We determine at what shear strain between [110] and [001] the Fermi velocity of MnCo2Si (Heusler) comes to 4.82 ×10⁵ m/s within a tolerance of 0.01 ×10⁵ m/s. The calculations are carried out with AM05 in SIESTA. Within the present set of calculations, the setting can take only the values 0, +2.25, +4.5 and +6.75 %, and values in between are not accessible.

At 0 %, the starting point of the search, the result is 4.90 ×10⁵ m/s.

The extreme setting used in the first run produced a value that was too high, which leaves only one side of the range open. The run with +2.25 % follows and gives 4.89 ×10⁵ m/s.

The change moved the value toward the target without reaching it. The next run is therefore made further on, at +4.5 %, and yields 4.86 ×10⁵ m/s.

A straight line through the last two runs reaches the target at about +7.5 %. The nearest available setting is +6.75 %, and there the calculation gives 4.82 ×10⁵ m/s.

The target of 4.82 ×10⁵ m/s is thus met within the tolerance, which concludes the search.